Take MgO (rock salt). Which pressure gives it a band gap of 5.036 eV, to within 0.030 eV? We'll find out by running PBEsol in Quantum ESPRESSO. Runs are possible at 0, 3, 6 and 12 GPa. That's the full list.

The first run is at 0 GPa, and it gives 4.673 eV. Too low at the extreme setting. So we can drop that end and look only the other way. 3 GPa is next. The result is 4.852 eV. Draw a straight line through the last two runs. It hits the target at about 6.1 GPa. The nearest setting we can use is 6 GPa. There we get 5.022 eV. That is close enough to 5.036 eV. The search is done after three runs.